Question: which share of Al replaced by Si gives AlRu (CsCl type) a bulk modulus of 220 GPa, within 3 GPa? It is answered by runs with PBEsol in VASP 6.6.1. Results can be obtained for 0, 25, 50, 75 and 100 %, and for no other settings.

To begin, 25 % is tried, giving 238 GPa. The result lies above the target. To find the direction, a second run is made at 50 %: 256 GPa. The last step went the wrong way, so the next run is at 0 %, on the other side. It gives 221 GPa. Here the result meets the target of 220 GPa within the tolerance, and the search is finished.